The pressure at which the lattice parameter a of RbLiMgF4 (P4/mmm) comes to 3.7614 Å, within 0.0070 Å, is sought. Calculations were performed with PBEsol in Quantum ESPRESSO 7.5. No settings other than 0, 2, 4 and 8 GPa were considered in the calculations.

The value obtained in the first run, at 0 GPa, is 3.8976 Å.
The next run used 2 GPa, which gave 3.8529 Å. This setting was chosen on the side indicated by physics, since pressure usually shortens the lattice parameters and the preceding value was too high.
By a linear estimate from the last two runs, the target lies at about 6.1 GPa. The run is made at the nearest available setting, 8 GPa, and gives 3.7583 Å.
The deviation from the target is within the tolerance. The search was therefore closed.